## Search for a target formation energy among crystals that contain lanthanum

I go through 12 crystals that contain lanthanum one by one, calculating the formation energy with PBEsol in VASP 6.6.1, until one is within 0.100 eV/atom of -0.849 eV/atom. I collect the volume per atom of each candidate from earlier calculations in the table below.

| candidate | volume per atom (Å³) |
|---|---|
| LaTi2FeO6 (I-42m) | 11.02 |
| LaCeCo2Si2 (P4mm) | 18.27 |
| LaTi2BiO6 (P4/mmm) | 12.10 |
| LaScO3 (I4/mcm) | 12.96 |
| LaPt2B2C (I4/mmm) | 13.22 |
| LiLaSn2O6 (P4/mmm) | 13.17 |
| LaYBr3Cl3 (P3) | 26.67 |
| LaBi2 (Cmmm) | 30.88 |
| LaRuSi (P6_3/mmc) | 20.92 |
| LaRhGe3 (I4mm) | 19.39 |
| LaSc3B4O12 (R32) | 11.05 |
| La2SnPbO6 (P4/mmm) | 15.13 |

Among crystals that contain lanthanum, a larger volume per atom has mostly gone with a higher formation energy in earlier results, so I let the volume per atom guide my choice.

I begin with LiLaSn2O6 and get -2.171 eV/atom. Too low. I switch to a larger volume per atom, choosing LaRuSi at 20.92 Å³: -0.627 eV/atom. A straight line through the last two results puts the target at a volume per atom of about 19.81 Å³. Of the candidates left, LaRhGe3 is nearest (19.39 Å³), and it gives -0.816 eV/atom. This is the crystal sought. Search finished after three runs.